At which biaxial strain in the (0001) plane does Zr3SeS5 (R3) reach a band gap of 1.990 eV, to within 0.010 eV? This is settled by GLLB-SC calculations run in GPAW. The geometries used here come from an earlier relaxation with HSE06+D3. We can run at -1, -0.5, 0, +0.5 and +1 %, with nothing in between.

Starting point -1 % yields 1.787 eV. With the starting run at the edge of the range and its value too low, all remaining candidates lie on one side. Result for -0.5 %: 1.890 eV. From the last two runs, a linear estimate gives roughly -0.01 %. The closest setting that can be run is 0 %, and it yields 1.989 eV. That meets the target: 0 % gives 1.989 eV, after three runs in total.